Among 12 crystals that contain bismuth, we look for one with a density of 6.7 g/cm³, to within 0.3 g/cm³. Each candidate is calculated in turn with PBE, using CP2K.

Each candidate's mean atomic mass is known in advance. Here they are.

| candidate | structure | mean atomic mass (u) |
|---|---|---|
| Cd2Bi | cubic Laves | 144.6 |
| Al4BiSbP2 | Pmm2 | 62.6 |
| TaBiS2 | R-3m | 113.5 |
| PdBi | Cmc2_1 | 157.7 |
| Bi4As | I4/mmm | 182.2 |
| Ba2BiSbO6 | Fm-3m | 70.1 |
| TiAlRuBiO6 | R3 | 48.1 |
| Li2Bi | cubic Laves | 74.3 |
| Sr2TiBiO6 | P4/mmm | 52.8 |
| GaBi | P4/mmm | 139.4 |
| LuPtBi | half-Heusler | 193.0 |
| Al2BiSb | R3m | 96.2 |

We are guided by earlier results for crystals that contain bismuth, in which those with a higher mean atomic mass mostly show a higher density.

1. First we calculate TaBiS2 and obtain 9.0 g/cm³.
2. That is too high, so we turn to a crystal with a lower mean atomic mass: Ba2BiSbO6, whose mean atomic mass is 70.1 u. It gives 6.9 g/cm³.

With this crystal the target of 6.7 g/cm³ is met, and the search ends after two runs.